**Crystals of space group P4/mmm screened for a target density**

Which of 13 crystals of space group P4/mmm has a density of 13.75 g/cm³, to within 0.30 g/cm³? Candidates are calculated one after another with mBEEF in VASP. For all candidates, the mean atomic mass is available in advance, as shown below.

| candidate | mean atomic mass (u) |
|---|---|
| Al3NiCu2 | 44 |
| Al3NiRh2 | 58 |
| MgFeO2 | 28 |
| Ta2AlRu3 | 115 |
| BaSrTa2O6 | 68 |
| Ba2TaFeO6 | 61 |
| Sr2TaFeO6 | 51 |
| AlRu3Mo2 | 87 |
| TiNbN2 | 42 |
| LaYAl2O6 | 38 |
| AlRu3W2 | 116 |
| Al2SnPbO6 | 48 |
| Ca2TaFeO6 | 41 |

The search is guided by earlier results for crystals of space group P4/mmm: in these, a higher mean atomic mass is mostly accompanied by a higher density.

The first candidate is Al2SnPbO6, whose density comes out as 7.64 g/cm³.

This lies below the target. With its higher mean atomic mass of 116 u, AlRu3W2 is calculated next and gives 13.85 g/cm³.

This crystal therefore meets the target of 13.75 g/cm³ within the tolerance and is the one sought.